So here's the problem: for WN (P6_3/mmc), what strain along [1-100] under uniaxial stress gives a density of 15.87 g/cm³, to within 0.01 g/cm³? We'll work it out with PBE calculations in SIESTA. Runs exist for 0, +0.75, +1.5 and +2.25 %. Those are the only settings we can pick from.

Our first setting is 0 %, and it gives 15.91 g/cm³. The current value is too high. It is known that stretching a crystal usually lowers its density. Following that, the next setting is +0.75 %, with a result of 15.85 g/cm³. Between 0 % and +0.75 % there is no other setting to try, and the target of 15.87 g/cm³ lies between their results. Neither is within the tolerance. The best we have is +0.75 %, with 15.85 g/cm³. A straight-line interpolation suggests the target would sit near +0.50 %.